The task is to find, among 12 crystals that contain arsenic, a crystal whose bulk modulus is 54.49 GPa, within 2.00 GPa. Each candidate is calculated in turn with MACE-MPA-0+D3(BJ) as implemented in MACE 0.3.16. The volume per atom of each candidate is known from earlier calculations and is listed in the following table.

```
candidate            volume per atom (Å³)
ZnSnAsP (Cc)                         23.8
Al4Ga2SbAs3P2 (P1)                   22.6
Al2GaSbAsP (P1)                      23.5
Al4Ga2Sb3AsP2 (P1)                   24.4
NbAsO4 (P-1)                         13.7
Al4GaAs5 (I-4)                       22.8
AlGa3In2Sb3As3 (Cm)                  27.4
Al5Sb2As3 (R3m)                      24.9
In6SbAs5 (P3m1)                      29.7
NbAs (I4_1md)                        16.9
BiAsTe2S (R3m)                       28.8
Sb3AsTe4Se2 (R3m)                    28.3
```

For crystals that contain arsenic, earlier results indicate that the bulk modulus is mostly lower when the volume per atom is larger. The search makes use of this.

1. Starting with BiAsTe2S, we obtain a bulk modulus of 17.20 GPa.
2. The value falls short of the target, so we turn to a smaller volume per atom and calculate Al5Sb2As3 (24.9 Å³), which yields 73.81 GPa.
3. A straight line through the last two results puts the target at a volume per atom of about 26.2 Å³. Of the crystals left, AlGa3In2Sb3As3 comes nearest, with 27.4 Å³, and gives 55.75 GPa.

No further crystals need to be examined, since this one meets the target within the tolerance.